Among 10 crystals that contain nickel, one with a maximum atomic spin moment of 1.77 μB, within 0.10 μB, is sought. Candidates are calculated one at a time with PBE in FLEUR. The geometries come from an earlier relaxation with PBEsol.

Earlier calculations give the density of states near the Fermi level of each candidate, as listed in the table below.

```
candidate   structure  DOS within 0.2 eV of the Fermi level (states/eV per atom)
CrNi3          I4/mmm                                                       0.93
Ni2Pd           P-3m1                                                       1.62
PrNi2Si3       P6/mmm                                                       1.77
Fe2NiRu        P4/mmm                                                       1.20
FeNi2Pt          Pmma                                                       0.77
Co2Ni5Pt         Cmmm                                                       1.42
CrNi3            R-3m                                                       1.63
Co2NiPt          C2/m                                                       1.03
MnFeNi5Pt        Pmm2                                                       0.76
Co2Ni2SiGe      P-6m2                                                       0.67
```

In crystals that contain nickel, as earlier results show, the maximum atomic spin moment mostly falls as the density of states near the Fermi level rises, being smaller where the density of states near the Fermi level is higher, and the choice follows this.

Starting with FeNi2Pt, the result is 2.96 μB. Since the result lies above the target, the next candidate should have a higher density of states near the Fermi level. The choice is Fe2NiRu (1.20 states/eV per atom), giving 2.28 μB. Too high. Moving to a higher density of states near the Fermi level, the next candidate is Co2Ni5Pt (1.42 states/eV per atom), which gives 1.76 μB. With this value inside the tolerance, the search is complete after three runs.